Which of 10 crystals of space group P4/mmm reaches a volume per atom of 27.6 Å³, within 0.6 Å³? Each candidate is calculated in turn with rVV10 in VASP 6.6.1.

Already known for each candidate is the mean atomic mass, listed as follows.

```
candidate  mean atomic mass (u)
CuCl2                     44.82
CdSnSeS                   85.54
CdPbS2                    95.93
ZrNbN2                    53.04
GePbSe2                  109.44
ScAlN2                    24.99
NiCl2                     43.20
HfNbN2                    74.85
TiNbN2                    42.20
AlGa                      48.35
```

In crystals of space group P4/mmm, as earlier results show, the volume per atom mostly rises with the mean atomic mass, being larger where the mean atomic mass is higher, and the choice follows this.

First, ScAlN2 is calculated, giving 10.3 Å³. The result is too low, which points to a higher mean atomic mass. The next candidate is therefore CdSnSeS, with a mean atomic mass of 85.54 u, and it gives 24.9 Å³. The last two results, joined by a straight line, point to a mean atomic mass of about 96.74 u. Of the remaining crystals, CdPbS2, with 95.93 u, is closest and gives 24.4 Å³. Contrary to the rule of thumb, CdPbS2 lies further from the target, which shows that the mean atomic mass does not decide alone. The search continues. Since the result is too low, GePbSe2 is taken next, with its higher mean atomic mass of 109.44 u. It gives 27.6 Å³. With this value inside the tolerance, the search is complete after four runs.